### Share of Se replaced by S needed for SrSe (rock salt) to reach a target mean nearest-neighbour distance

For SrSe (rock salt), the share of Se replaced by S was sought at which the mean nearest-neighbour distance equalled 3.034 Å to within 0.006 Å. All runs used PBEsol in GPAW. Runs were possible only at 0, 50, 75 and 100 %.

A first calculation at 0 % returned 3.101 Å. The search started from an end setting, where the value was found to be too high. This left settings on one side only. 50 % followed and yielded 3.046 Å. The result moved toward the target without reaching it. The search continued to 75 %, which gave 3.018 Å. No setting met the tolerance. The target of 3.034 Å lay between the results for the neighbouring settings 50 % and 75 %, but neither result was close enough. The closest was 50 %, with 3.046 Å. Linear interpolation between the two put the target at about 61 %.

All runs from the steps above were collected in the table below, earliest first.

| share replaced (%) | mean nearest-neighbour distance (Å) |
|---|---|
| 0 | 3.101 |
| 50 | 3.046 |
| 75 | 3.018 |